## Screening crystals of four elements for a specified maximum zone-centre phonon frequency without LO shift

The aim is to identify, among 9 crystals of four elements, a crystal whose maximum zone-centre phonon frequency without LO shift is 358.2 cm⁻¹ to within 8.0 cm⁻¹. Candidates are calculated one after another with PET-MAD-S 1.6+D3(BJ) using UPET. Each candidate's mean nearest-neighbour distance has already been calculated. The values are given in the table below.

```
candidate,mean nearest-neighbour distance (Å)
LiHfAlPd (F-43m),2.71
Al2Ga2InSb5 (Cm),2.66
KGaTeS (R3m),2.48
In3SbAsP (P3m1),2.62
CaZnSeS (P3m1),2.49
CsNa2CuTe2 (P4mm),2.88
Li2AgPSe4 (I-42m),2.34
ZrSn4Se2S8 (P3m1),2.59
Zn3HgTe2Se2 (Pmm2),2.54
```

Among crystals of four elements, a larger mean nearest-neighbour distance has mostly gone with a lower maximum zone-centre phonon frequency without LO shift in earlier results, and the search uses this as a guide. Al2Ga2InSb5 is taken first. Its maximum zone-centre phonon frequency without LO shift comes out as 321.9 cm⁻¹. Since the result is below target, ZrSn4Se2S8 is chosen for its smaller mean nearest-neighbour distance of 2.59 Å. It gives 359.7 cm⁻¹. As the result falls within the tolerance, this crystal is the one the search was for.